Thickness of a film with (100) faces as a handle on the band gap of KLi2PS4 (I-42m)

The goal is a band gap of 4.42 eV, within 0.03 eV, for KLi2PS4 (I-42m). The setting to adjust is the thickness of a film with (100) faces, and each run uses GLLB-SC in GPAW. Structures were not relaxed with the method used here but earlier, with PBE. Runs can only be set up at the following settings: 6.5, 9.8, 13 and 16.3 Å.

At 13 Å, the first run gives 4.49 eV.

This is too high, and a single run does not show which way to go, so a second run is made at 9.8 Å. It gives 4.66 eV.

Since the last step went the wrong way, we go to 16.3 Å instead and obtain 4.40 eV.

Since this is within the tolerance, no further runs are needed. In total the search took three runs.